# On the choice of biaxial strain in the (0001) plane for a given volume per atom of WS2 (P6_3/mmc)

Calculations with PET-OMat-S+D3(BJ), performed in UPET 0.3.1, are used to determine the biaxial strain in the (0001) plane at which the volume per atom of WS2 (P6_3/mmc) equals 17.27 Å³ to within 0.05 Å³. Calculations are available only at the following settings: -2, -1, 0, +1 and +2 %.

The initial setting is +1 %. This gives 17.91 Å³. So far the value is too high. It is known that stretching a crystal usually gives it more volume. The search therefore moves to -1 %, and the result is 17.36 Å³. The last step brought the value closer but fell short, so the setting is advanced to -2 %. The result is 17.09 Å³. The adjacent settings -2 % and -1 % enclose the target of 17.27 Å³ between their results, and no further setting lies between them. Neither result is within the tolerance. The closest result is that of -1 %, 17.36 Å³, and a straight line between the two reaches the target near -1.3 %.